# AlInS3 (R3c): adjusting the biaxial strain in the (0001) plane to obtain a set density

The question was at which biaxial strain in the (0001) plane AlInS3 (R3c) would have a density of 4.158 g/cm³, to within 0.008 g/cm³. Calculations with PBEsol in VASP were used to answer it. The only settings at which runs could be carried out were -1, 0, +1 and +2 %.

I started at 0 %, which gave 4.106 g/cm³.

At this point the value was too low. From physics, stretching a crystal usually lowers its density. Following this, -1 % was run next and gave 4.158 g/cm³. This result was close enough to the target of 4.158 g/cm³, and the search was stopped after two runs.